# Search among elemental crystals for a target maximum zone-centre phonon frequency without LO shift

The maximum zone-centre phonon frequency without LO shift is calculated with PBE in CP2K for one candidate at a time, until one of 13 elemental crystals gives 142.3 cm⁻¹ within 4.0 cm⁻¹.

Earlier calculations give the following values of mean nearest-neighbour distance for the candidates.

\begin{tabular}{lrr}
\hline
candidate & structure & mean nearest-neighbour distance (Å) \\
\hline
Ge & I4\_1/amd & 2.703 \\
Te & P3\_221 & 2.910 \\
In & P6/mmm & 3.167 \\
Sn & diamond & 2.891 \\
Nb & P6/mmm & 2.675 \\
Zr & P6/mmm & 3.005 \\
Pt & hcp & 2.769 \\
Sn & P6\_3/mmc & 2.886 \\
Sb & R-3m & 2.958 \\
K & hcp & 4.666 \\
Au & hcp & 2.908 \\
Bi & R-3m & 3.121 \\
C & I4/mmm & 1.525 \\
\hline
\end{tabular}

For elemental crystals, earlier calculations indicate that the maximum zone-centre phonon frequency without LO shift is mostly lower where the mean nearest-neighbour distance is larger. Candidates are selected with this in mind. The search starts with In, for which 85.7 cm⁻¹ is obtained. Since the value is too low, Zr is calculated next for its smaller mean nearest-neighbour distance of 3.005 Å. The result is 142.0 cm⁻¹. With two runs made in total, this crystal is identified as the one sought.